Finding the biaxial strain in the (0001) plane that gave WC (WC type) a set mean nearest-neighbour distance

Calculations with PBE in GPAW 26.7.0 were used to find the biaxial strain in the (0001) plane that brought the mean nearest-neighbour distance of WC (WC type) to 2.1786 Å, within 0.0020 Å. The runs were limited to -4.5, -3, -1.5 and 0 %. No other settings were possible.

The series began at −1.5 %, with a result of 2.1931 Å. The value so far was too high. Since stretching a crystal usually moves its atoms apart, the next run used −4.5 %, on the side this pointed to, and gave 2.1672 Å. Fitting a straight line to the last two runs gave about −3.2 %. The closest setting on hand, −3 %, was run next and gave 2.1797 Å. The result lay within the tolerance, so the search stopped there.